## Determination of the thickness of a film with (11-20) faces that yields a prescribed minimum direct gap in LiBC (P6_3/mmc)

For LiBC (P6_3/mmc), the thickness of a film with (11-20) faces giving a minimum direct gap of 1.265 eV within 0.020 eV is searched for, using PBEsol as implemented in GPAW 26.7.0. The settings considered here are restricted to 4.1, 5.5, 6.9 and 8.2 Å.

Starting at 6.9 Å, the calculation gives 1.138 eV. The value is too low. To determine which way the setting should be changed, a further run is performed at 8.2 Å, which gives 1.271 eV. The result is therefore sufficiently close to the target of 1.265 eV, and no further runs were needed.